## Selection among films that contain vanadium by density of states near the Fermi level

This search looks for a crystal with a density of states near the Fermi level of 0.306 states/eV per atom, within 0.040 states/eV per atom, among 15 films that contain vanadium. Each candidate is calculated separately with r2SCAN as implemented in the unnamed code.

Values of mean nearest-neighbour distance for the candidates, as obtained in earlier calculations, are collected below.

| candidate | crystal structure | film | mean nearest-neighbour distance (Å) |
|---|---|---|---|
| Ta2VC3(100) | Immm | 9.2 Å | 2.08 |
| TiVSi4(010) | Amm2 | 6.9 Å | 2.44 |
| V3Cu2(001) | I4/mmm | 13.7 Å | 2.53 |
| V2Ru3Ge2(11-20) | R3m | 8.3 Å | 2.44 |
| TaVC2(110) | P4/mmm | 10.9 Å | 2.09 |
| VCoSi(010) | Pnma | 5.3 Å | 2.27 |
| ZrTiVN3(11-20) | P3m1 | 6.1 Å | 1.99 |
| VIr3(311) | Cu3Au type | 3.4 Å | 2.48 |
| VO2(100) | Pnma | 18.5 Å | 1.83 |
| TiVCo2Si2(100) | Pmn2_1 | 7.2 Å | 2.28 |
| VSi2(11-20) | P6_222 | 5.3 Å | 2.45 |
| VMoC(100) | I-4m2 | 4.2 Å | 2.06 |
| HfVO4(010) | Cmmm | 13.2 Å | 1.92 |
| V2C(11-20) | CdI2 type | 4.3 Å | 1.96 |
| V8Au(101) | I4/mmm | 8.7 Å | 2.44 |

The selection relies on a trend seen in earlier results for films that contain vanadium: a larger mean nearest-neighbour distance mostly accompanies a higher density of states near the Fermi level. TaVC2(110) is calculated first. Its density of states near the Fermi level is 0.518 states/eV per atom. Since the value exceeds the target, the search moves to a smaller mean nearest-neighbour distance and takes V2C(11-20) (1.96 Å). Its result is 0.823 states/eV per atom. The result for V2C(11-20) moved away from the target, contrary to the rule of thumb, so the mean nearest-neighbour distance alone does not determine the outcome. The search continues. With the value too high, the next choice is VO2(100), whose mean nearest-neighbour distance of 1.83 Å is smaller. The calculation gives 0.293 states/eV per atom. This meets the target within the tolerance, and the crystal sought is thus identified.